We search 11 crystals that contain mercury for a mean nearest-neighbour distance of 2.61 Å. The tolerance is 0.03 Å. Candidates are calculated one after the other with PET-MAD-S 1.6 in UPET. The known mean atomic masses of the candidates are as follows.

```
candidate          structure  mean atomic mass (u)
Cd2Hg5Te7                R3m                   151
LiHg2Bi              Heusler                   154
Zn2HgTe2Se              Imm2                   111
Cu2HgSbS4              I-42m                    72
CsHgCl3     cubic perovskite                    88
HgPbTe2                 R-3m                   166
HgPbSeS                 P3m1                   130
BaHgGeSe4               Ama2                   104
Zn3Hg2SeS4               R3m                    80
Hg2AsF                 P-6m2                   124
K2HgBiF6               Fm-3m                    60
```

In earlier results for crystals that contain mercury, a larger mean nearest-neighbour distance mostly comes with a higher mean atomic mass. Candidates are chosen with this in mind.

The search begins with K2HgBiF6, which gives 2.49 Å. Since this is too low, a crystal with a higher mean atomic mass is taken next: Zn3Hg2SeS4, with a mean atomic mass of 80 u, which gives 2.41 Å. For Zn3Hg2SeS4, the value went the wrong way. The mean atomic mass alone does not decide the result. We continue. Since the value is too low, we try BaHgGeSe4. Its mean atomic mass of 104 u is higher. The result is 2.53 Å. The last two results suggest, by a linear estimate, a mean atomic mass of about 120 u. Hg2AsF is closest among those left, at 124 u. It yields 2.61 Å. With 2.61 Å, Hg2AsF meets the target.